## Finding the share of Ga replaced by Al that gives GaInN2 (Pm) a target lattice parameter a

For GaInN2 (Pm), we look for the share of Ga replaced by Al giving a lattice parameter a of 5.8235 Å, accepting results within 0.0040 Å. The calculations use PBE in VASP. The permitted settings are fixed at 0, 25, 50, 75 and 100 %, and no other values can be requested.

We start at 50 %, which gives 5.8590 Å. The value is above the target. With only one point, the direction is not yet known, so the next run is at 25 %, giving 5.8855 Å. Drawing a straight line through the two most recent points suggests about 83 %. The closest setting that can be used is 75 %, yielding 5.8415 Å. A linear estimate from the last two results puts the target at roughly 95 %, so the next run is at 100 %. It gives 5.8212 Å. The result is close enough to 5.8235 Å, and the search stops here after four runs.